The target was an electron affinity of 5.288 eV, within 0.100 eV, among 10 films that contain oxygen. Calculations used PBE in VASP 6.6.1, one candidate at a time. The geometries came from an earlier relaxation with PBEsol.

Values of band gap for all candidates were available from earlier calculations and are tabulated below.

```
candidate       crystal structure                    film  band gap (eV)
MoPbO4(001)                I4_1/a                  12.0 Å            2.5
Y2HfSiO7(010)                  Cm                  13.8 Å            3.9
Zn2SO(110)                 P4/mmm                   4.7 Å            1.4
NbGaO4(010)                  Cmmm                  13.4 Å            1.9
ZrHfO4(010)                    Pc                  15.7 Å            3.8
YNbO4(010)                   C2/c                   5.5 Å            4.0
Mg2Si2SO5(100)                  –  12 Å, S at the surface            2.5
ZrO2(101)                P4_2/nmc                   8.8 Å            3.7
BaSrHf2O6(100)              I-42m                   5.8 Å            3.5
ScTaO4(001)                  C2/m                   6.5 Å            3.9
```

For films that contain oxygen, earlier results indicated that the electron affinity was mostly smaller when the band gap was larger. Candidates were picked on that basis.

The search began with MoPbO4(001), which gave 4.436 eV. The result lay below the target. The next candidate, NbGaO4(010), had a smaller band gap (1.9 eV) and gave 5.260 eV. With this result inside the tolerance, the crystal was identified and no further candidates were examined. The search used two runs.